The question here is at which biaxial strain in the (010) plane the mean nearest-neighbour distance of Si2GeN4 (Cc) reaches 1.7495 Å, within 0.0008 Å, and we answer it with PET-OMAD-S calculations in UPET 0.3.1. The calculations can only be carried out at -1, -0.5, 0, +0.5 and +1 %, so the answer has to come from among these settings.

A first run at 0 % comes out at 1.7543 Å.

Our current value is too high. Physics points the way here: stretching a crystal usually moves its atoms apart. Following that, we moved to -1 % and obtained 1.7457 Å.

Drawing a straight line through the last two results puts the target near -0.56 %, so we run at -0.5 %, the closest setting available, and get 1.7499 Å.

This meets the tolerance, and the search is finished.